**Adjustment of share of Al replaced by In to reach a chosen lattice parameter a for AlSb (zinc blende)**

This section determines the share of Al replaced by In at which the lattice parameter a of AlSb (zinc blende) reaches 6.324 Å, within 0.020 Å. The answer is obtained from PET-OMAD-S calculations in UPET. The available runs are restricted to the settings 0, 25, 50, 75 and 100 %.

The initial run is made at 0 % and gives 6.155 Å.

Because the initial run was made at the extreme setting and its value was too low, the search could continue in one direction only. At 50 % the value is 6.331 Å. This lies within the tolerance, and the search is complete after two runs.